### Locating a target Debye temperature within crystals of space group Cmm2

MACE-MPA-0 calculations in MACE are used to identify, among 13 crystals of space group Cmm2, a crystal whose Debye temperature equals 332.7 K within 10.0 K. One candidate is calculated at a time.

For each candidate, the volume per atom obtained in earlier calculations is summarised in the table below.

```
candidate    volume per atom (Å³)
ZrTi2Pb3O9                 14.809
Hf2GeSnO8                  11.889
AlGa3P2N2                  15.715
Hf2TiNbS8                  21.385
SrCaZn5Ni5                 15.998
Mg2Sb3AsO12                11.135
FeCo7                      11.033
ScHf2NbO8                  12.530
Hf2VMoO8                   12.131
Ga2In2AsP3                 24.417
Ga2In2SbP3                 25.837
Mg2TaSb3O12                11.649
Ba2CaTi3O9                 13.121
```

Earlier results for crystals of space group Cmm2 show that a larger volume per atom mostly goes with a lower Debye temperature, and this trend is used to guide the choice of candidates.

For Hf2TiNbS8, chosen as the starting candidate, the Debye temperature is found to be 303.2 K. The value falls short of the target, so a candidate with a smaller volume per atom is chosen. For SrCaZn5Ni5 (15.998 Å³), 328.7 K is obtained. This result is within the tolerance, so this crystal was identified as the one sought.